To find the biaxial strain in the (001) plane at which TaIrSi2 (Pmn2_1) had a volume per atom of 14.10 Å³, within 0.05 Å³, a series of PET-OMat-S calculations was run in UPET. Only the settings -3, -1.5, 0, +1.5 and +3 % were available for the runs.

At 0 %, the first run gave 14.49 Å³. The value so far was too high. Since stretching a crystal usually gives it more volume, the next run used −3 %, which gave 14.08 Å³. This met the target within the tolerance, which concluded the search.